It is asked at which pressure the density of SiO2 (P4_12_12) reaches 2.657 g/cm³, within 0.030 g/cm³. The question is answered by calculations with PBEsol in the unnamed plane-wave code. The settings open to calculation are restricted to 0, 1.5, 3 and 6 GPa.

A first calculation is made at 0 GPa, giving 2.247 g/cm³. The value obtained so far is too low. Since pressure raises the density, the next run is made at 3 GPa, which gives 2.655 g/cm³. Since this falls within the tolerance, the search is complete, two runs having been made.